The aim is to find the biaxial strain in the (0001) plane at which the density of GaAs (wurtzite) reaches 4.90 g/cm³, within 0.02 g/cm³. This is determined by calculations with PBE in GPAW. Runs can be carried out at -3, -1.5, 0, +1.5 and +3 % and at no other settings.

At +3 %, the first calculation yielded 4.77 g/cm³. As the result is too low and stretching a crystal usually lowers its density, the search was moved accordingly. With 0 %, 5.01 g/cm³ was obtained. Joining the last two results by a straight line puts the target at roughly +1.4 %. At +1.5 %, the nearest available setting, the result was 4.89 g/cm³. This is within the tolerance of the target, and the search was ended after three runs.